Target: a maximum zone-centre phonon frequency without LO shift of 835.78 cm⁻¹ ± 20.00 cm⁻¹, sought among 13 crystals of space group P4/mmm. Each candidate is a separate LDA calculation in CP2K 2026.2.

Earlier calculations give the following values of mean nearest-neighbour distance for the candidates:

```json
[
  {"candidate": "GaSb", "mean nearest-neighbour distance (Å)": 3.17},
  {"candidate": "AlSb", "mean nearest-neighbour distance (Å)": 3.04},
  {"candidate": "CdHgTeSe", "mean nearest-neighbour distance (Å)": 2.90},
  {"candidate": "MnGa", "mean nearest-neighbour distance (Å)": 2.58},
  {"candidate": "MgPb3O4", "mean nearest-neighbour distance (Å)": 2.22},
  {"candidate": "Zn2Sn2TeSe3", "mean nearest-neighbour distance (Å)": 2.82},
  {"candidate": "Pb2SeS", "mean nearest-neighbour distance (Å)": 2.95},
  {"candidate": "ScGaN2", "mean nearest-neighbour distance (Å)": 2.16},
  {"candidate": "InSb", "mean nearest-neighbour distance (Å)": 3.27},
  {"candidate": "CdSnTeSe", "mean nearest-neighbour distance (Å)": 2.95},
  {"candidate": "Al2SbAs", "mean nearest-neighbour distance (Å)": 2.72},
  {"candidate": "FeNi", "mean nearest-neighbour distance (Å)": 2.44},
  {"candidate": "ZrTiGe2O6", "mean nearest-neighbour distance (Å)": 2.08}
]
```

Earlier work on crystals of space group P4/mmm suggests that their mean nearest-neighbour distances and maximum zone-centre phonon frequencies without LO shift mostly move in opposite directions, a larger mean nearest-neighbour distance going with a lower maximum zone-centre phonon frequency without LO shift. That guided the selection here.

1. First candidate: CdSnTeSe, 119.04 cm⁻¹.
2. As the result falls short of the target, the next candidate has a smaller mean nearest-neighbour distance. ZrTiGe2O6 (2.08 Å) yields 842.48 cm⁻¹.

The search ends with this crystal, whose result is within the tolerance.